At which pressure does the minimum direct gap of ScInO3 (P6_3/mmc) come to 2.625 eV? The tolerance is 0.010 eV. Runs are done with optB88-vdW in VASP. Geometry relaxation was done separately, using PBEsol. The available settings are 0, 1.5, 3, 4.5 and 6 GPa. No others can be run.

Starting point: 0 GPa. Result: 2.428 eV. An extreme setting was used for the first run. The value it gave was too low. The search can only move one way from there. 3 GPa came next. It gave 2.529 eV.

By a straight line through the last two results, the target lies near 5.9 GPa. 6 GPa is the closest setting available. It yields 2.622 eV. The value is within the tolerance. The target was 2.625 eV. Runs made: three runs.